### Choice of biaxial strain in the (001) plane for a target volume per atom of MnFeNi3Pd3 (P4mm)

The aim is to find the biaxial strain in the (001) plane at which the volume per atom of MnFeNi3Pd3 (P4mm) reaches 13.19 Å³, within 0.01 Å³. Calculations with MACE-MPA-0 in MACE are used. Runs can be made at -1.5, -1, -0.5 and 0 % and at no other settings.

We start at 0 % and obtain 13.27 Å³. The current value is too high, and stretching a crystal usually gives it more volume. The search therefore moves to -1 %, which yields 13.17 Å³.

The results at -1 % and 0 % bracket the target. A run at -0.5 %, between them, gives 13.22 Å³. With the target of 13.19 Å³ falling between the results for the neighbouring settings -1 % and -0.5 %, and neither within tolerance, the search ends without a match. The best available setting is -1 %, giving 13.17 Å³. The target would be reached at about -0.80 % on a straight line between the two.